Which of 12 crystals that contain indium comes to a density of 4.412 g/cm³, within 0.100 g/cm³? Calculations with PET-OMAD-S in UPET 0.3.1, made one candidate at a time, answer this. For all candidates the mean atomic mass is known beforehand, as shown here.

| candidate | structure | mean atomic mass (u) |
|---|---|---|
| Al3GaInSb5 | Cm | 87.43 |
| In3Sb2P | P3m1 | 103.16 |
| In8As4PN3 | R3m | 80.70 |
| In5Bi3 | I4/mcm | 150.13 |
| InAuS3 | Cc | 81.59 |
| In4Bi3Sb | P-43m | 151.00 |
| Sc2InBN4 | P3m1 | 33.95 |
| AlIn2BAs4 | Cm | 70.89 |
| InBN2 | R3 | 38.41 |
| YAlIn2N4 | I-4m2 | 50.19 |
| TaInSe2 | P-6m2 | 113.43 |
| InBN2 | R3m | 38.41 |

The choice was guided by earlier results for crystals that contain indium, in which a higher mean atomic mass mostly came with a higher density.

1. I began with In3Sb2P, which gave 5.463 g/cm³.
2. The value was too high. AlIn2BAs4 has a lower mean atomic mass (70.89 u) and gave 5.173 g/cm³.
3. To bring the value down, I chose YAlIn2N4, whose mean atomic mass is lower at 50.19 u. Its result was 6.864 g/cm³.
4. Contrary to the rule, YAlIn2N4 took the value further from the target, which shows that the mean atomic mass alone does not decide. To bring the value down, I chose Sc2InBN4, whose mean atomic mass is lower at 33.95 u. Its result was 4.458 g/cm³.

That places the crystal within the tolerance, and the search among the candidates ended there.